The transverse strain of ScNbO4 (P2/c) should come to 0.32 %, within 0.06 %. I searched for the strain along [001] under uniaxial stress that does this, using PBEsol in the unnamed code. Keep in mind that the settings are limited to -2, -1, +1 and +2 %.

The starting point was −2 %, which gave 0.63 %.

We are too high at this point. It is known that a crystal that is stretched in one direction usually shrinks across it. That points to −1 %, which gives 0.31 %. This lies within the tolerance of the target. The search took two runs.